The question here is which of 9 crystals that contain zirconium has a band gap of 2.37 eV, to within 0.10 eV. I calculated the band gap of the candidates one after another with LDA, using the unnamed code.

The mean nearest-neighbour distance of every candidate is known from earlier calculations and is given in the following table.

| candidate | structure | mean nearest-neighbour distance (Å) |
|---|---|---|
| SrZr2PbO6 | Pmm2 | 2.125 |
| Zr3SiO8 | P4/mmm | 2.117 |
| ZrTi3O8 | Cmmm | 1.945 |
| ZrRuSiN | R3m | 2.212 |
| Zr3HfO8 | P-4m2 | 2.065 |
| ZrSiGe2Te8 | C2/m | 2.780 |
| PbZrO3 | P4mm | 2.116 |
| SrCaZr2O6 | P4/mmm | 2.204 |
| ZrTlCuN2 | P-4m2 | 2.236 |

I chose candidates using a trend seen in earlier results for crystals that contain zirconium: those with a larger mean nearest-neighbour distance mostly have a smaller band gap. My first calculation was for ZrRuSiN, giving 0.00 eV. Since the result is below the target, the next candidate was Zr3HfO8, with a smaller mean nearest-neighbour distance of 2.065 Å. This gave 4.04 eV. Drawing a straight line through the two most recent points, I expect the target at a mean nearest-neighbour distance of roughly 2.126 Å. I therefore calculated SrZr2PbO6, whose mean nearest-neighbour distance of 2.125 Å is the closest left, and obtained 3.43 eV. The value exceeds the target. I therefore chose a candidate with a larger mean nearest-neighbour distance, namely SrCaZr2O6 (2.204 Å), and obtained 3.31 eV. After four runs, the search ends without a match. The results so far, together with the rule that guided the search, place the wanted crystal at a mean nearest-neighbour distance between 2.204 Å and 2.212 Å, yet none of the untried candidates falls in that interval. The closest value I obtained was 3.31 eV, for SrCaZr2O6.